### Searching films that contain tin for a target ionisation energy

We search 12 films that contain tin for one with an ionisation energy of 5.23 eV, within 0.09 eV, computing candidates one by one with PBE in CP2K. Before these calculations, the crystal structures were relaxed with PBEsol.

Below, each candidate is listed with its band gap from earlier calculations.

```
candidate	crystal structure	film	band gap (eV)
Cd2SnTeSe2(11-20)	P3m1	8.4 Å	0.36
Mg2SnO4(010)	Pbam	4.9 Å	2.80
Sn4Pb2Te3Se3(110)	P2/m	11.3 Å	0.23
Ge4SnTe4Se(11-20)	R3m	6.3 Å	0.45
Ge2SnC3(010)	Imm2	5.0 Å, H-capped	2.65
GeSnO4(010)	Cmmm	6.6 Å	1.26
SiGe2Sn(100)	Pmn2_1	10.3 Å, H-capped	0.93
GeSnTe2(11-20)	R3m	6.4 Å	0.36
ZnSn2O5(001)	Cmcm	10.3 Å	0.78
Sr2HfSnO6(100)	I4/m	5.7 Å	3.00
Si3Sn(010)	Fmm2	19.2 Å, H-capped	0.46
SnF2(001)	P4_12_12	8.2 Å	3.74
```

Among films that contain tin, a larger band gap has mostly gone with a higher ionisation energy in earlier results, and the search uses this as a guide.

First up is Si3Sn(010): 4.31 eV. Since the result falls short, the next pick has a larger band gap: GeSnO4(010) at 1.26 eV, yielding 7.88 eV. A straight line through the last two results puts the target at a band gap of about 0.67 eV. Of the candidates left, ZnSn2O5(001) comes nearest with 0.78 eV, and it gives 6.60 eV. In short, no crystal was found for the target of 5.23 eV after three runs. Judging by the results and the search rule, the band gap should lie between 0.46 eV and 0.78 eV, and no candidate left untried lies there. The closest so far is Si3Sn(010)'s 4.31 eV.